Objective: a density of 6.99 g/cm³ ± 0.02 g/cm³ for YNiSb (half-Heusler), reached by adjusting the biaxial strain in the (001) plane. Method: PET-MAD-S 1.6, run in UPET. Calculations are restricted to the settings -1.6, -0.8, 0, +0.8 and +1.6 %.

A first run at 0 % gives a value of 7.06 g/cm³.
Status: the value is too high. It is known that stretching a crystal usually lowers its density. Setting +0.8 % lies on the side this indicates, and its result is 6.98 g/cm³.
The search ends here, since the result is close enough to the target. Total: two runs.